Searching crystals of space group R3 for a wanted minimum direct gap

We search 12 crystals of space group R3 for one with a minimum direct gap of 1.777 eV, allowing 0.200 eV either way. Each candidate is calculated on its own, with LDA in Quantum ESPRESSO 7.5.

The table below lists the mean atomic mass of each candidate, which we already know.

```
candidate   mean atomic mass (u)
CsHgAs3O6                   59.5
Li2TaVO6                    34.2
AlB5N6                      13.8
Al2GaInS6                   43.1
Al5GaN6                     24.1
Li7TaS6                     30.1
Si3Ge3N8                    29.6
YSc2InO6                    39.0
ScIn3O6                     48.5
NaLiTaNbO6                  40.0
AlGa2InS6                   47.4
Mg2SiGeO6                   24.5
```

For crystals of space group R3, a higher mean atomic mass mostly goes with a smaller minimum direct gap, as earlier results show. That helps us decide which candidate to try. Our first candidate, ScIn3O6, gives 2.373 eV. To bring the value down, we go to a crystal with a higher mean atomic mass: CsHgAs3O6, at 59.5 u. This gives 1.889 eV. This is the one we were after, with the target of 1.777 eV met, and the search ends after two runs.